## Screening of crystals that contain carbon for a target minimum direct gap

Which of 10 crystals that contain carbon has a minimum direct gap of 0.57 eV within 0.09 eV? Candidates are calculated one after the other with r2SCAN+rVV10 in the unnamed code. Values of mean nearest-neighbour distance for each candidate, from earlier calculations, are listed below.

| candidate | structure | mean nearest-neighbour distance (Å) |
|---|---|---|
| ScAl3C3 | P6_3/mmc | 2.059 |
| Te2C | Cmce | 1.909 |
| ScIn3C3 | P6_3/mmc | 2.272 |
| Se2C | R-3c | 1.692 |
| AsH5C4SO4 | P-1 | 1.269 |
| CS2 | R-3c | 1.552 |
| ScGa3C3 | P6_3/mmc | 2.084 |
| Te2C | Pa-3 | 1.905 |
| SiGe2C3 | P3m1 | 1.923 |
| PH5C4SO4 | P-1 | 1.255 |

In earlier results for crystals that contain carbon, mean nearest-neighbour distance and minimum direct gap mostly change in opposite directions. Candidates are chosen accordingly. First run: AsH5C4SO4, with a minimum direct gap of 2.98 eV. Above target. Next is ScGa3C3, with a larger mean nearest-neighbour distance (2.084 Å). Result: 1.83 eV. Too high. Moving to a larger mean nearest-neighbour distance, the next run is ScIn3C3 (mean nearest-neighbour distance 2.272 Å), with a result of 0.63 eV. This meets the target of 0.57 eV, so the search ends with this crystal after three runs.